For MoSi2 (I4/mmm), the elastic constant C12 depends on the pressure. The aim is an elastic constant C12 of 150.3 GPa, within 3.0 GPa. We calculate it with PET-OMAD-S in UPET. Only the settings 0, 5, 10 and 15 GPa can be computed. Values between them are not available.

At 0 GPa, the starting point, the value is 110.6 GPa. The value from the first run is too low. That run used the outermost setting, so nothing lies further in that direction. We therefore turn to 5 GPa, and obtain 130.1 GPa.

The last two runs define a straight line. It meets the target at roughly 10.2 GPa. The closest setting available is 10 GPa, with a result of 150.5 GPa. The target is reached at 10 GPa, with 150.5 GPa. In total, three runs were needed.